**Matching a target band gap within crystals of three elements**

Which of 12 crystals of three elements has a band gap of 2.541 eV, within 0.100 eV? I calculate the band gap one candidate at a time with AM05 in ABINIT. All calculations start from structures relaxed with PBEsol.

For guidance, here is the mean atomic mass of each candidate, known beforehand.

```
candidate	structure	mean atomic mass (u)
Si4GeC5	I-4m2	24.5
InBN2	P-4m2	38.4
Al2GaSb3	P3m1	81.5
Zn2CdS3	P3m1	56.6
AlCu2Ru	F-43m	63.8
LiAlO2	R-3m	16.5
MgAl2S4	spinel	29.5
GaInAs2	R3m	83.6
In2AuSn2	I4/mmm	132.8
InPO4	I4_1/amd	35.0
Y3AlN4	P3m1	43.7
PbClF	P4/nmm	87.2
```

I rely on a trend from earlier results for crystals of three elements: those whose mean atomic mass is higher mostly have a band gap that is smaller.

1. First, AlCu2Ru: 0.000 eV.
2. That is too low, so I turn to a crystal with a lower mean atomic mass: LiAlO2, at 16.5 u. It gives 6.402 eV.
3. Drawing a straight line through the last two points, I expect the target at a mean atomic mass of roughly 45.0 u. I pick Y3AlN4 (43.7 u) and get 1.618 eV.
4. From a straight line through the two latest results, the target lies near a mean atomic mass of 38.5 u. InBN2, with 38.4 u, is closest and gives 0.859 eV.
5. For InBN2, the value went the wrong way, which shows that the mean atomic mass is only part of the picture. Since the value falls short, I move to a lower mean atomic mass and choose MgAl2S4 (29.5 u). The result is 2.489 eV.

This crystal meets the target, which ends the search after five runs.